Using PBEsol in VASP 6.6.1, we look for the biaxial strain in the (001) plane that brings the volume per atom of V3WO8 (Cmmm) to 10.24 Å³, with a tolerance of 0.02 Å³. The available settings are limited to -2, -1, 0, +1 and +2 %.

The first calculation is done at 0 %. It comes out at 10.12 Å³. Our current value is too low, and stretching a crystal usually gives it more volume. The search therefore moves to +2 %, which gives 10.34 Å³. A linear estimate from the last two runs points to about +1.1 %. The nearest setting we can use is +1 %, and it gives 10.23 Å³. This lies within the tolerance around the target of 10.24 Å³, and the search stops after three runs.

The following table gathers every run described so far, listed in the order they were made.

```
strain (%),volume per atom (Å³)
0,10.12
2,10.34
1,10.23
```